**Finding a suitable shear modulus among crystals of space group P4/mmm**

This example shows how to search 11 crystals of space group P4/mmm for a shear modulus of 192.56 GPa, to within 6.00 GPa, by calculating the shear modulus of one candidate at a time with PBEsol in Quantum ESPRESSO.

Earlier calculations give the volume per atom for every candidate, as shown here.

| candidate | volume per atom (Å³) |
|---|---|
| TiVC2 | 9.27 |
| TaRh2Ir | 14.36 |
| NbWSi4 | 13.86 |
| CaMgS2 | 20.08 |
| ScTiN2 | 10.11 |
| SrCa2SbN | 23.84 |
| TaNbMo2 | 16.26 |
| TiTaAl2 | 16.07 |
| Ba2ScTaO6 | 13.83 |
| Rb2BrF | 33.27 |
| Al2CuRh | 13.04 |

For crystals of space group P4/mmm, earlier results suggest that the shear modulus is mostly lower where the volume per atom is larger. This is our guide in choosing the next candidate. We start with Rb2BrF, whose shear modulus comes out as 8.79 GPa. Too low. Following the rule of thumb, we move to a smaller volume per atom and try TiTaAl2 (16.07 Å³), which gives 71.38 GPa. Since the value is too low, we look for a smaller volume per atom. TiVC2 has 9.27 Å³, and its result is 217.06 GPa. If we draw a straight line through the last two results, the target falls at a volume per atom of roughly 10.41 Å³. The closest remaining candidate is ScTiN2 (10.11 Å³), which gives 192.99 GPa. That is close enough to the target of 192.56 GPa, so the search ends with this crystal.